Tuning the density of BaCaTi2O6 (Fm-3m) by biaxial strain in the (001) plane

Target: a density of 4.92 g/cm³ for BaCaTi2O6 (Fm-3m), within 0.01 g/cm³. Calculations with rigid-ion Morse in LAMMPS search over biaxial strain in the (001) plane. The search is limited to runs at -2.4, -1.2, 0, +1.2 and +2.4 %.

Run one: +1.2 %, with 4.98 g/cm³. The value so far is too high. Since stretching a crystal usually lowers its density, the next run uses +2.4 %, which gives 4.92 g/cm³. This is within tolerance of the target, 4.92 g/cm³, and the search ends after two runs.